The band gap of KLiTa2O6 (R32) as a function of pressure

At which pressure does the band gap of KLiTa2O6 (R32) reach 2.547 eV, within 0.005 eV? I answer this question with calculations using LDA in GPAW. The atomic positions and cell shapes are those obtained by an earlier relaxation with PBEsol. The available data are limited to the settings 0, 1.5, 3 and 4.5 GPa.

A first calculation at 0 GPa yields 2.479 eV. I began at one end of the range of settings, and the result there was too low. All remaining candidates lie on the opposite side, so the second run uses 1.5 GPa. It gives 2.515 eV.

The straight line through the previous two results meets the target near 2.8 GPa. I chose 3 GPa as the closest setting and obtained 2.548 eV. That is close enough to 2.547 eV, and the search is complete.